Our target is a lattice parameter a of 6.815 Å for Te (P3_121), within 0.030 Å. We vary the share of Te replaced by Se and calculate each setting with LDA in Quantum ESPRESSO 7.5. The answer has to come from a fixed set of settings, because runs are possible only at 0, 16.7, 50, 83.3 and 100 %.

At 16.7 %, our first run yields 7.293 Å. The result is above the target. To find the direction, we run at 50 % as well, and obtain 7.099 Å. If we draw a straight line through the last two results, it hits the target near 99 %. At 100 %, the nearest setting, we obtain 6.825 Å. This is within the tolerance, so the search stops here.